A search over the biaxial strain in its plane for a chosen mean nearest-neighbour distance of GaInS2 (single layer)

We determine, through calculations with PBEsol in Quantum ESPRESSO, the biaxial strain in its plane at which the mean nearest-neighbour distance of GaInS2 (single layer) equals 2.4548 Å within 0.0030 Å. Only the settings -3, -1.5, 0, +1.5 and +3 % were available for the calculations, and any answer must be drawn from them.

Starting at 0 %, the calculation returns 2.4262 Å.
The value so far was too low. Because stretching a crystal usually moves its atoms apart, the next run used +1.5 %, which gave 2.4410 Å.
Drawing a straight line through the last two results places the target near +2.9 %. The run at +3 %, the nearest possible setting, gives 2.4560 Å.
The value is therefore acceptable, and the search concludes after three runs in total.

Taken together, the runs form the sequence shown in the table below, from first to last.

```
strain (%)	mean nearest-neighbour distance (Å)
0	2.4262
1.5	2.4410
3	2.4560
```